# Finding the thickness of a film with (11-20) faces that gives Zn3HgS4 (P3m1) the wanted minimum direct gap

For Zn3HgS4 (P3m1), the aim was to find the thickness of a film with (11-20) faces at which the minimum direct gap reaches 1.927 eV, to within 0.040 eV. The calculations were made with PBE+D3(BJ) in CP2K 2026.2. All structures had first been relaxed with PBEsol, and the calculations were made on those. Only the settings 3.9, 5.8, 7.7 and 9.6 Å can be run, and no values in between.

The starting point was 5.8 Å, where the result was 2.178 eV.

The result is too high, but a single run cannot indicate the direction. A second run at 3.9 Å gave 2.558 eV.

Since the last step led away from the target, I went to the other side, to 7.7 Å, obtaining 1.931 eV.

As this is within the tolerance, no further runs were needed. The search took three runs in total.